At which biaxial strain in the (0001) plane does the electronic permittivity of AlGa5N6 (P31m) come to 5.680, within 0.009? This is answered by PBE calculations carried out in the unnamed code. Only -0.75, 0, +0.75 and +1.5 % are supported as settings for new runs.

The calculation at 0 % yields 5.700. Too high. A second run at -0.75 % is needed to establish the direction and gives 5.653. The target of 5.680 is bracketed by the adjacent settings -0.75 % and 0 %, neither of which is close enough. The best available result is therefore 5.700, from 0 %. A straight line between the two results reaches 5.680 at approximately -0.32 %.